Goal: among 12 crystals that contain iodine, one with a mean nearest-neighbour distance of 3.33 Å, within 0.03 Å. I run PBEsol in GPAW on the candidates one after the other.

Known beforehand for all candidates: the mean atomic mass, as follows.

```
candidate    structure  mean atomic mass (u)
CsSr2AsI2        P-6m2                 106.1
CsGeI2Cl        P4/mmm                  99.0
TlAgI2          P4/mmm                 141.5
Mg2AsI             R3m                  62.6
Na3As2PI2         Fmm2                  62.9
Cs2IBr            Pmma                 118.2
Cs2SnPbIBr5       Pmmm                 111.8
CsRb3Ba4I12         Pm                 123.1
CsRbBa2I6       Pmn2_1                 125.4
SrCdAsI           Pmm2                 100.5
Cs2TeI3Cl3         R3m                  97.8
Cs2LuAgI6        Fm-3m                 131.0
```

Earlier results for crystals that contain iodine show that those with a higher mean atomic mass mostly have a larger mean nearest-neighbour distance. I use this to choose the next candidate.

For Cs2LuAgI6, the first candidate, the result is 3.19 Å.

To bring the value up I chose TlAgI2, whose mean atomic mass of 141.5 u is higher. Its result is 3.35 Å.

That matches 3.33 Å within tolerance, so I have my crystal.